**Crystals of space group I-4m2 that contain selenium: picking a crystal by its maximum zone-centre phonon frequency without LO shift**

Which of 11 crystals of space group I-4m2 that contain selenium has a maximum zone-centre phonon frequency without LO shift of 181 cm⁻¹, within 6 cm⁻¹? You calculate the maximum zone-centre phonon frequency without LO shift for one candidate at a time with PBE in the unnamed code.

Earlier calculations give the volume per atom for every candidate. We collect these values in the following table.

| candidate | volume per atom (Å³) |
|---|---|
| Cd2HgSe2S | 28.7 |
| ZnCd2Se2S | 26.3 |
| RbHg2AsSe | 35.7 |
| RbCd2AsSe | 35.0 |
| Mg2ZnSe2S | 24.5 |
| Cd2PbSe2S | 31.7 |
| RbCa2AsSe | 41.1 |
| GeBiSbSe4 | 27.4 |
| MgCd2Se2S | 27.5 |
| RbZn2AsSe | 29.6 |
| BeCd2Se2S | 23.9 |

Earlier results for crystals of space group I-4m2 that contain selenium show that a larger volume per atom mostly goes with a lower maximum zone-centre phonon frequency without LO shift. We use this to choose the next candidate. You start with RbHg2AsSe, which gives 168 cm⁻¹. That is too low, so the next candidate has a smaller volume per atom: Cd2PbSe2S, with 31.7 Å³. It gives 228 cm⁻¹. A straight line through the two latest results reaches the target at a volume per atom of about 34.8 Å³. The best match left is RbCd2AsSe (35.0 Å³), and it yields 184 cm⁻¹. The value is close enough to 181 cm⁻¹, so this crystal is the answer.